This section determines the biaxial strain in the (001) plane at which TiTaSiGe (Pmmm) attains a density of 8.46 g/cm³, within 0.02 g/cm³, using PBE calculations carried out in VASP. Calculations are available at -2, -1, 0, +1 and +2 % and at no other settings.

The first run, at -2 %, gives 8.75 g/cm³. The value so far is too high. Since stretching a crystal usually lowers its density, the next setting is -1 %, which gives 8.67 g/cm³. A straight line through the last two runs reaches the target at about +1.6 %. The nearest available setting is +2 %, which gives 8.40 g/cm³. Drawing a straight line through the two latest points, one expects the target at roughly +1.3 %. At +1 %, the nearest setting available, the calculation gives 8.49 g/cm³. The neighbouring settings +1 % and +2 % bracket the target of 8.46 g/cm³, yet neither result lies within the tolerance. The closer of the two is +1 %, with 8.49 g/cm³. A straight line between the two results reaches the target at about +1.3 %.